Target: a transverse strain of -0.29 % ± 0.04 % for GaN (wurtzite). Setting varied: strain along [0001] under uniaxial stress. Method: Stillinger-Weber, run in LAMMPS 22 Jul 2025. The accessible settings are limited to -1.6, -0.8, +0.8 and +1.6 %.

At +0.8 % the first run gives -0.20 %. So far the value is too high, and a crystal that is stretched in one direction usually shrinks across it. Hence the next run uses +1.6 %. Result: -0.40 %. Result: no setting qualifies. The neighbours +0.8 % and +1.6 % bracket -0.29 % without reaching the tolerance. +0.8 % is nearer, with -0.20 %. On a straight line between them, -0.29 % is reached at about +1.16 %.